Using the unnamed code with LDA+SOC, I went through 13 crystals that contain selenium one at a time to find one with a density of 6.2 g/cm³, within 0.2 g/cm³.

For reference, the mean atomic mass of each candidate, known beforehand:

| candidate | mean atomic mass (u) |
|---|---|
| Al2TeSe (P-6m2) | 65 |
| WMoSe2S2 (P3m1) | 84 |
| ScSe (rock salt) | 62 |
| MoSeS (P6_3mc) | 69 |
| ZrPtSe2S2 (P2/m) | 85 |
| PtSnSe2S2 (P2/m) | 89 |
| WMoSe4 (P-6m2) | 99 |
| HfSeS (P6_3mc) | 97 |
| ZrHfSe2S2 (P3m1) | 82 |
| WSeS (P6_3mc) | 98 |
| SnSeS (P6_3mc) | 77 |
| HfPtSe2S2 (P2/m) | 99 |
| Al4TeSe2S (P3m1) | 53 |

For crystals that contain selenium, previous results show the density is mostly higher where the mean atomic mass is higher. We use this to pick the next candidate.

Starting with WSeS, the calculated density is 8.9 g/cm³. The result is above the target, so the next candidate should have a lower mean atomic mass. SnSeS has 77 u and comes out at 5.8 g/cm³. A linear estimate from the two most recent results suggests a mean atomic mass of approximately 80 u. The nearest remaining candidate is ZrHfSe2S2, with 82 u, which yields 6.1 g/cm³. This crystal fits the target of 6.2 g/cm³. The search ends here.